**Selecting from crystals of two elements by their densities**

Which of 12 crystals of two elements has a density of 6.9 g/cm³, within 0.4 g/cm³? To find out, the density is calculated with PBE in the unnamed plane-wave code for one candidate at a time. For every candidate the mean atomic mass is known in advance. The values are given below.

| candidate | structure | mean atomic mass (u) |
|---|---|---|
| Ga2Cl | antifluorite | 58 |
| Pd4Os | P6/mmm | 123 |
| NiSi | R-3m | 43 |
| Hf3B | Cu3Au type | 137 |
| Pd2F | P6/mmm | 77 |
| GaP2 | I4_122 | 44 |
| GaP | P-3m1 | 50 |
| RbW2 | P-3m1 | 151 |
| RbNa | CsCl type | 54 |
| CsOs3 | Cu3Au type | 176 |
| Ta2H5 | I4/mmm | 52 |
| SnAs2 | R-3m | 90 |

Within crystals of two elements, earlier results show the density mostly rising as the mean atomic mass does, so that a higher mean atomic mass points to a higher density. This guides the selection.

1. A first calculation, for RbNa, yields a density of 1.5 g/cm³.
2. This is too low, so a crystal with a higher mean atomic mass comes next: Pd4Os, with 123 u. It gives 11.0 g/cm³.
3. According to a straight line through the two most recent results, the target corresponds to a mean atomic mass of about 93 u. Of the crystals not yet calculated, SnAs2, with 90 u, lies nearest, and it gives 6.6 g/cm³.

Here the target of 6.9 g/cm³ is met, and the crystal in question has been found after three runs.